Which of 13 crystals of space group P-43m has a band gap of 0.990 eV, within 0.090 eV? To find out, we calculate the band gap with LDA in FLEUR MaX-R8.1 for one candidate after another. The structures used here are not relaxed with the same method. They were relaxed earlier with PBE.

The table below gives the mean atomic mass of every candidate, which is known beforehand.

\begin{tabular}{lr}
\hline
candidate & mean atomic mass (u) \\
\hline
ZnCd3O4 & 58.33 \\
Ge5C3 & 49.90 \\
Cd4Te3Se & 113.93 \\
Sn5C3 & 78.70 \\
Zn4SO3 & 42.70 \\
Cu3AgCl4 & 55.04 \\
Si5C3 & 22.06 \\
Sc3AlN4 & 27.23 \\
MgZn3O4 & 35.56 \\
Si4Ge3C & 42.78 \\
Al3GaP4 & 34.32 \\
GeC7 & 19.59 \\
AlIn3N4 & 53.43 \\
\hline
\end{tabular}

Earlier results for crystals of space group P-43m show that those with a higher mean atomic mass mostly have a smaller band gap. This guides the choice of the next candidate.

1. For the first candidate, Sc3AlN4, the band gap comes out as 2.350 eV.
2. The result lies above the target, so the search moves to a higher mean atomic mass. ZnCd3O4, at 58.33 u, gives 0.000 eV.
3. A straight line through the last two results puts the target at a mean atomic mass of about 45.23 u. Of the remaining candidates, Si4Ge3C comes nearest (42.78 u), and it gives 0.000 eV.
4. Since the value falls short of the target, MgZn3O4 was taken next because of its lower mean atomic mass of 35.56 u. The result is 1.213 eV.
5. Since the result exceeds the target, the next choice is Zn4SO3, whose mean atomic mass of 42.70 u is higher. It yields 0.325 eV.

No candidate was found. Going by the results collected and the rule used to choose candidates, a crystal that meets the target would have a mean atomic mass between 35.56 u and 42.70 u. None of the candidates still untried falls there. The best result, 1.213 eV, belongs to MgZn3O4.